# Electron affinity among sheets that contain selenium

Among 9 sheets that contain selenium, which one has an electron affinity of 4.05 eV, within 0.05 eV? Calculations with r2SCAN+D3(BJ) in GPAW 26.7.0 check one candidate at a time. Relaxation of the structures was done earlier, with PBE+D3(BJ). The table below gives the band gap for each candidate. The values come from earlier calculations.

| candidate | form | band gap (eV) |
|---|---|---|
| Bi2Se3 | single layer | 1.251 |
| Bi2Te2Se | 2 layers | 0.710 |
| GeSnSe4 | 3 layers | 0.220 |
| BiSbTeSe2 | single layer | 1.194 |
| GaSe | 3 layers | 1.736 |
| Al2SeS | 2 layers | 2.068 |
| InSe | single layer | 2.045 |
| SnSe2 | 2 layers | 0.890 |
| Sb2Se3 | turned 180°, Se over a deeper Se | 0.465 |

We choose by band gap. For sheets that contain selenium, a larger band gap has mostly gone with a smaller electron affinity.

GeSnSe4 is calculated first. Its electron affinity is 5.76 eV. The value is too high. A larger band gap should help, so we try InSe (2.045 eV). It gives 4.25 eV. That is too high. So a crystal with a larger band gap is next: Al2SeS, with 2.068 eV. It gives 4.02 eV. The result meets 4.05 eV. This is the crystal we sought, found after three runs.